# Screening crystals that contain oxygen by net spin moment per atom

Target: a net spin moment per atom of 0.20 μB, within 0.02 μB. Candidates: 9 crystals that contain oxygen. I calculate them one by one with LDA, in Quantum ESPRESSO. The density of states near the Fermi level of every candidate is already known from earlier calculations. I list them here.

<table>
<tr><th>candidate</th><th>structure</th><th>DOS within 0.2 eV of the Fermi level (states/eV per atom)</th></tr>
<tr><td>SrFe2PbO6</td><td>P4/mmm</td><td>0.28</td></tr>
<tr><td>AuRuC2O6</td><td>R-3</td><td>0.52</td></tr>
<tr><td>ScTiO3</td><td>R3c</td><td>0.67</td></tr>
<tr><td>SrFeO2</td><td>P4/mmm</td><td>0.44</td></tr>
<tr><td>SrZrFe2O6</td><td>P4/mmm</td><td>0.54</td></tr>
<tr><td>Ba2TaFeO6</td><td>P4/mmm</td><td>0.26</td></tr>
<tr><td>Sr2MnMoO6</td><td>P4/mmm</td><td>0.26</td></tr>
<tr><td>TiNbO4</td><td>P-4m2</td><td>0.79</td></tr>
<tr><td>TiMn2AuO4</td><td>Pmmm</td><td>0.23</td></tr>
</table>

Earlier results for crystals that contain oxygen show that those with a higher density of states near the Fermi level mostly have a smaller net spin moment per atom. I use this to choose candidates.

SrFe2PbO6 comes first. It gives 0.67 μB. That is above the target. Next is SrZrFe2O6, with a higher density of states near the Fermi level of 0.54 states/eV per atom. Result: 0.33 μB. The last two results, joined by a straight line, point to a density of states near the Fermi level of about 0.64 states/eV per atom. I pick ScTiO3, at 0.67 states/eV per atom, and get 0.05 μB. I found no match. From the results so far and the rule behind the search, the crystal I want should have a density of states near the Fermi level between 0.54 states/eV per atom and 0.67 states/eV per atom, but none of the untried candidates falls in that range. The closest was SrZrFe2O6, at 0.33 μB.